For MgSc2GeO6 (P2_1/c), an effective electron mass of 1.645 mₑ is wanted, with a tolerance of 0.008 mₑ. The pressure is changed from run to run, and the effective electron mass is calculated each time with PBEsol in VASP. The choice of settings is limited, since a run can be set up only at 0, 5, 10 and 15 GPa.

The first run is made at 15 GPa, and a value of 1.735 mₑ is obtained. The first run was made at an end of the range, and the value obtained was too high. Only the settings on one side therefore remain, so 10 GPa is tried next. It gives 1.689 mₑ. The next setting is found with a straight line through the last two runs, which meets the target at about 5.2 GPa. At 5 GPa, the nearest setting available, a value of 1.643 mₑ is obtained. The difference from the target, 1.645 mₑ, is now within the tolerance, so the search can be ended.

For reference, every run made so far is given below, in order.

| pressure (GPa) | electron mass (mₑ) |
|---|---|
| 15 | 1.735 |
| 10 | 1.689 |
| 5 | 1.643 |